# ZnS (zinc blende): solving for the biaxial strain in the (001) plane at a wanted minimum direct gap

Calculations with PBEsol in VASP were used to find the biaxial strain in the (001) plane at which the minimum direct gap of ZnS (zinc blende) is 1.993 eV, within 0.010 eV. Only -1.2, 0, +1.2 and +2.4 % can be run, and nothing in between.

At −1.2 % the result is 2.095 eV. Too high at the extreme setting means the remaining settings are all on one side. The next run uses 0 % and returns 2.087 eV.

That step went the right way but not far enough, so next is +1.2 %: 1.986 eV. This meets the target within the tolerance. Total: three runs. If exactly 1.993 eV is wanted, interpolating the runs gives roughly +1.12 %.